The target is a density of 9.0 g/cm³, within 0.3 g/cm³, among 10 crystals of space group Amm2. Each candidate is calculated separately with BLYP in SIESTA 5.4.2. Known values of mean atomic mass for the candidates:

| candidate | mean atomic mass (u) |
|---|---|
| PbTiO3 | 61 |
| Hf3SnO8 | 65 |
| ZrHf3O8 | 63 |
| Ca2HfSnO6 | 47 |
| Ca2ZnPt | 85 |
| SrLa4PbO8 | 70 |
| TaW3N4 | 99 |
| Ta2Ru3MoSi3 | 94 |
| W2MoN3 | 84 |
| Hf3TiO8 | 59 |

In earlier results for crystals of space group Amm2, mean atomic mass and density mostly rise together, a higher mean atomic mass coming with a higher density. The next candidate is chosen accordingly. The search starts with TaW3N4: 15.0 g/cm³. The value is too high, so Hf3SnO8 is tried next for its lower mean atomic mass of 65 u. It gives 9.0 g/cm³. The search therefore ends here with the crystal sought.